### Target density of states near the Fermi level of HfTi2NbO8 (Pmmm): scan over biaxial strain in the (001) plane

The task was to find the biaxial strain in the (001) plane at which the density of states near the Fermi level of HfTi2NbO8 (Pmmm) reached 0.35 states/eV per atom, within 0.01 states/eV per atom. This was answered with calculations using optB88-vdW in SIESTA. The crystal structures had been relaxed beforehand with r2SCAN. Runs were limited to -3.6, -2.4, -1.2 and 0 %, and the answer was sought among these settings only.

The first run, at 0 %, gave 0.46 states/eV per atom. The opening run sat at one end of the range of settings, and its result was too high. That left settings on one side only, and the run at -1.2 % that followed gave 0.42 states/eV per atom. Drawing a straight line through the last two results gave about -3.3 % for the target. The run at -3.6 %, the nearest possible setting, gave 0.34 states/eV per atom. This was close enough to the target, and we stopped the search at that point.